We want to find the biaxial strain in the (001) plane at which Al10Co3PtRh (Pm) has a volume per atom of 16.03 Å³, to within 0.02 Å³. The calculations use PBEsol in the unnamed code. Calculations can be done at 0, +0.75, +1.5 and +2.25 % and at no other settings.

Starting at 0 %, we obtain 15.55 Å³. We are too low at the moment. Recall that stretching a crystal usually gives it more volume. Following that, we try +1.5 % next, which gives 15.87 Å³.

Drawing a straight line through the last two results, we expect the target at about +2.25 %. At +2.25 %, the nearest setting we can use, the result is 16.03 Å³. That meets the target, so we stop after three runs.